The aim is to find, among 9 crystals of space group Pnma, a crystal with a formation energy of -0.892 eV/atom, accepted within 0.040 eV/atom. Each candidate is calculated separately with PET-OMat-S, using UPET.

For each candidate, the mean nearest-neighbour distance is already known from previous calculations and is listed below.

```
candidate  mean nearest-neighbour distance (Å)
ZnAsS                                   2.3840
Cr3C                                    2.0474
PtSi                                    2.4297
Sr3AsN                                  2.7284
Co2Si                                   2.3040
W3C                                     2.2115
CsSnBr3                                 3.0925
ZrTe                                    2.8881
KNaTe                                   3.2955
```

In earlier results for crystals of space group Pnma, the formation energy mostly falls as the mean nearest-neighbour distance rises, so that a larger mean nearest-neighbour distance goes with a lower formation energy. The candidates are chosen accordingly.

The search begins with Cr3C, which gives -0.126 eV/atom. To bring the value down, the next candidate should have a larger mean nearest-neighbour distance. The choice is Sr3AsN, at 2.7284 Å, which gives -0.921 eV/atom. This value matches -0.892 eV/atom within the tolerance, so this crystal is the one that was looked for.